This search looks for the strain along [0001] under uniaxial stress at which the band gap of ZnSiN2 (P3m1) comes to 1.779 eV, to within 0.007 eV. G0W0@PBE calculations, run in VASP 6.6.1. The crystal structures used here had been relaxed with PBE. The grid of settings is fixed at -1, 0, +1 and +2 %, so every run has to use one of these.

The first calculation, at 0 %, returns 1.741 eV. The value is below target. To find the direction, a second run at +1 % gives 1.690 eV. Straight-line estimate: −0.7 %. Next run at −1 %, the nearest available, returns 1.776 eV. The target is met within tolerance after three runs. No further runs.